For BN (P6_3/mmc) we set out to find the strain along [11-20] under uniaxial stress at which its band gap reaches 4.03 eV, within 0.01 eV, by calculation with rSCAN in VASP. The structures used here were relaxed beforehand with rev-vdW-DF2. Only the settings -2, -1, 0, +1 and +2 % were available for runs, and no values between them have been computed.

The search opened with a run at 0 %, which gave 4.07 eV.

The result lay too high. To learn which way to move, we ran a second calculation at +1 %, giving 4.03 eV. That is close enough to the target of 4.03 eV, and no further runs were needed.